# Identifying a crystal with a given minimum direct gap among crystals that contain copper

Which of 12 crystals that contain copper has a minimum direct gap of 0.880 eV, within 0.100 eV? The minimum direct gap is calculated for one candidate at a time with G0W0@PBE in VASP. The geometries were taken from a preceding relaxation with PBE. The table below lists the known mean atomic mass of every candidate.

```
candidate           mean atomic mass (u)
YCuO2 (P6_3/mmc)                   46.11
CuScO2 (R-3m)                      35.12
BaCu2Se2 (I4/mmm)                  84.47
InCuO2 (R-3m)                      52.59
CuBiO2 (P3m1)                      76.13
ScInCu2O4 (P-3m1)                  43.86
CuBr (zinc blende)                 71.72
TaNbCu2O6 (R3)                     49.69
Na2CuBr2Cl (P3m1)                  50.80
Cu3AuSO (R3m)                      72.61
CuAgCl2 (P4/mmm)                   60.58
InCu7O4 (C2/m)                     51.97
```

Earlier results for crystals that contain copper show a tendency for the minimum direct gap to be smaller when the mean atomic mass is higher. This is used to guide the selection.

We start with Cu3AuSO, which gives 1.763 eV. This is too high, so a crystal with a higher mean atomic mass comes next: BaCu2Se2, whose mean atomic mass is 84.47 u. It gives 0.891 eV. This crystal is therefore the one that was sought, and the search ends after two runs.